### Which of the films with (10-10) faces that contain nitrogen has the desired ionisation energy?

Among 8 films with (10-10) faces that contain nitrogen, the search is for a crystal with an ionisation energy of 5.75 eV, allowing 0.08 eV. Each candidate's ionisation energy is computed in turn with PBEsol in VASP. The table below lists the candidates together with their mean nearest-neighbour distance, as obtained in earlier calculations.

```
candidate          crystal structure                    film  mean nearest-neighbour distance (Å)
Sc2Al3InN6(10-10)               P31m                   4.9 Å                                 1.90
ScInN2(10-10)                   R-3m                   3.8 Å                                 2.13
Ga3P2N(10-10)                      –  10 Å, N at the surface                                 2.13
Ti2InN3(10-10)                 P-3m1                   5.3 Å                                 1.88
ScGa2N3(10-10)                     –  8 Å, Sc at the surface                                 1.95
Al2BN3(10-10)                      –   8 Å, B at the surface                                 1.69
AlN(10-10)                         –  8 Å, Al at the surface                                 1.82
ScGaN2(10-10)                   R-3m                   4.5 Å                                 1.93
```

Previous results for films with (10-10) faces that contain nitrogen reveal that the mean nearest-neighbour distance and the ionisation energy tend to move in opposite directions, those with a larger mean nearest-neighbour distance mostly having a lower ionisation energy. This helps to narrow the search.

The first candidate is ScGaN2(10-10), whose ionisation energy comes out as 3.05 eV. Since the value is too low, the next candidate should have a smaller mean nearest-neighbour distance. Al2BN3(10-10), with 1.69 Å, gives 6.51 eV. The last result lies above the target, which points to a crystal with a larger mean nearest-neighbour distance. AlN(10-10), at 1.82 Å, produces 5.71 eV. This crystal is therefore the one sought, and the search ends here.